Which of 12 crystals of space group P3m1 that contain palladium has a degree of spin polarisation near the Fermi level of 56.4 %, within 0.8 %? The degree of spin polarisation near the Fermi level is calculated with PBE in VASP, one candidate at a time. Earlier calculations provide the volume per atom of every candidate, listed below.

```
candidate  volume per atom (Å³)
CoCuPd                   12.963
Co3PdPt2                 13.541
Co3Ni2Pd5                13.356
MnCoPd                   13.567
FePdPt                   14.540
CoNiPd                   12.591
Co3Ni2Pd                 11.785
Fe2Co3Pd                 12.142
NiPd                     13.345
Co3Cu2Pd                 12.158
FeCoPd                   13.034
CoPdGe                   14.050
```

Earlier results for crystals of space group P3m1 that contain palladium show that a larger volume per atom mostly goes with a lower degree of spin polarisation near the Fermi level. This guides the choice among the candidates.

1. The first candidate is CoPdGe, with a degree of spin polarisation near the Fermi level of 33.0 %.
2. The result is too low, so CoNiPd follows, with a smaller volume per atom of 12.591 Å³. It yields 72.9 %.
3. A straight line through the last two results puts the target at a volume per atom of about 13.194 Å³. Of those left, NiPd comes nearest (13.345 Å³) and gives 73.4 %.
4. NiPd moved the result away from the target, so the volume per atom is not the only factor. The search continues. To bring the value down, MnCoPd with a larger volume per atom (13.567 Å³) is calculated next: 56.6 %.

The value falls inside the tolerance, so the search stops with this crystal.